# Selection of crystals that contain scandium by formation energy

Which of 9 crystals that contain scandium has a formation energy of −0.4348 eV/atom, within 0.1000 eV/atom? The formation energy is calculated for one candidate at a time with r2SCAN+rVV10 in the unnamed code.

Earlier calculations give the following volumes per atom for the candidates.

```json
[
  {"candidate": "YSc2AlO6", "structure": "R3", "volume per atom (Å³)": 11.4},
  {"candidate": "ScGe2SbTe5", "structure": "P3m1", "volume per atom (Å³)": 28.9},
  {"candidate": "Sc4InBAs6", "structure": "P3m1", "volume per atom (Å³)": 24.3},
  {"candidate": "LuSc3Au4Sn4", "structure": "P-43m", "volume per atom (Å³)": 22.6},
  {"candidate": "ScTi2BiO6", "structure": "R3", "volume per atom (Å³)": 11.7},
  {"candidate": "Ba2ScTaO6", "structure": "Fm-3m", "volume per atom (Å³)": 13.8},
  {"candidate": "Sc3AlGa4O12", "structure": "P1", "volume per atom (Å³)": 11.2},
  {"candidate": "Sc2GaInGe4Te10", "structure": "P3m1", "volume per atom (Å³)": 28.2},
  {"candidate": "Sc6BN7", "structure": "C2/m", "volume per atom (Å³)": 10.7}
]
```

The choice is guided by earlier results for crystals that contain scandium, in which the formation energy is mostly higher where the volume per atom is larger. Calculation begins with Ba2ScTaO6, whose formation energy is −3.5783 eV/atom. Too low, so the search turns to a larger volume per atom, choosing Sc2GaInGe4Te10 (28.2 Å³), which gives −0.4712 eV/atom. This meets the target of −0.4348 eV/atom within the tolerance, so the crystal is the one looked for.